At which pressure does the volume per atom of Si7C5 (P3m1) reach 11.442 Å³, within 0.020 Å³? Calculations with PET-OMAD-S in UPET should answer this. The available settings are 0, 1.5, 3, 4.5 and 6 GPa, and no others.

The search begins at 0 GPa, with a result of 11.638 Å³.

So far the result is too high. We know that pressure lowers the volume per atom. That points to 1.5 GPa, which gives 11.536 Å³.

Drawing a straight line through the last two results gives roughly 2.9 GPa. The nearest setting we can use is 3 GPa, and it gives 11.437 Å³.

That is within the tolerance, so the search stops here.

Here are the runs from this text, listed in order.

| pressure (GPa) | volume per atom (Å³) |
|---|---|
| 0 | 11.638 |
| 1.5 | 11.536 |
| 3 | 11.437 |